Target: an exciton binding energy of 0.349 eV, within 0.030 eV, among 10 crystals that contain oxygen. Candidates are run one by one with G0W0+BSE in VASP. Structural relaxation used a different method, HSE06. For each candidate, the refractive index at 589 nm with excitons from earlier calculations is as follows.

| candidate | structure | refractive index at 589 nm, with excitons |
|---|---|---|
| BaZrO3 | cubic perovskite | 2.111 |
| ZrHf2TiO8 | C2/m | 2.172 |
| NbInO4 | P2/c | 2.184 |
| ScAgO2 | R-3m | 2.481 |
| TiSi3O8 | P3m1 | 1.538 |
| BaSrScSbO6 | R3 | 1.991 |
| LiNbO3 | R3c | 2.272 |
| Ta2O5 | C2/m | 1.951 |
| Na4InBH8Cl2O8 | P-4m2 | 1.580 |
| Sc3Ga3WO12 | R3 | 2.250 |

The choice is guided by earlier results for crystals that contain oxygen: where the refractive index at 589 nm with excitons is higher, the exciton binding energy is mostly smaller.

For Na4InBH8Cl2O8, the first candidate, the result is 1.265 eV.

Above the target. A higher refractive index at 589 nm with excitons is tried with BaSrScSbO6 (1.991), which gives 0.599 eV.

A linear estimate gives a refractive index at 589 nm with excitons of about 2.145. The closest remaining candidate is ZrHf2TiO8, at 2.172, with 0.585 eV.

The result exceeds the target, so the search moves to a higher refractive index at 589 nm with excitons: LiNbO3 (2.272) yields 0.720 eV.

The result for LiNbO3 moved away from the target, against the rule of thumb. Refractive index at 589 nm with excitons is not all that counts. The search goes on. To bring the value down, a crystal with a higher refractive index at 589 nm with excitons is needed. ScAgO2, with a refractive index at 589 nm with excitons of 2.481, gives 0.355 eV.

That matches the target of 0.349 eV, so this is the crystal sought. The search ends after five runs.